Locating a target electron affinity among single layers

The question is which of 9 single layers has an electron affinity of 6.32 eV, within 0.20 eV. The electron affinity is calculated with RPBE in GPAW 26.7.0, one candidate at a time. All structures used here had previously been relaxed with PBE. The table below lists the band gap of every candidate, taken from earlier calculations.

```
candidate	band gap (eV)
ZrSeS	0.8
InCl	2.9
As2Se3	0.7
TiSnS4	0.2
InBr	2.5
ZrTiSn2S8	0.3
InI	2.3
Sb2Se3	0.8
Zr2TeSeS2	0.3
```

The choice is guided by earlier results for single layers, in which the electron affinity is mostly smaller where the band gap is larger.

First, Zr2TeSeS2 is calculated, giving 5.27 eV. The result is too low, which points to a smaller band gap. The next candidate is therefore TiSnS4, with a band gap of 0.2 eV, and it gives 6.21 eV. This crystal is therefore the one sought, found after two runs.